The aim is to find a crystal among 13 crystals that contain tantalum whose formation energy is -0.413 eV/atom, accurate to 0.050 eV/atom. Candidates are run one at a time with PET-OMAD-S in UPET.

Below, each candidate is listed with its known mean atomic mass.

| candidate | mean atomic mass (u) |
|---|---|
| TaNb2VC2 (Cm) | 73.6 |
| Ti2TaB6 (R-3m) | 37.9 |
| TaMo3 (Cmmm) | 117.2 |
| Ta3SiB2 (P-3m1) | 98.8 |
| TaNbBi2 (Pc) | 173.0 |
| TaRu (CsCl type) | 141.0 |
| TaAgP2 (R-3m) | 87.7 |
| TaAg (P4/nmm) | 144.4 |
| TiTaSi (P4/nmm) | 85.6 |
| TaNb3Sb2As2 (Cm) | 106.6 |
| ZrTaWSi6 (P2) | 69.4 |
| TaNbP2 (Imm2) | 84.0 |
| Ta2Ag (Fmmm) | 156.6 |

In earlier work on crystals that contain tantalum, the formation energy has generally been higher where the mean atomic mass is higher, so we pick candidates with that in mind.

Starting with Ta3SiB2, the result is -0.491 eV/atom. This is below the target, so we move to a crystal with a higher mean atomic mass, namely TaMo3 (117.2 u), which gives -0.049 eV/atom. From a straight line through the last two results, the mean atomic mass we want is about 102.0 u. The nearest remaining candidate is TaNb3Sb2As2 (106.6 u), giving -0.443 eV/atom. This is the crystal we were looking for, so the search ends here.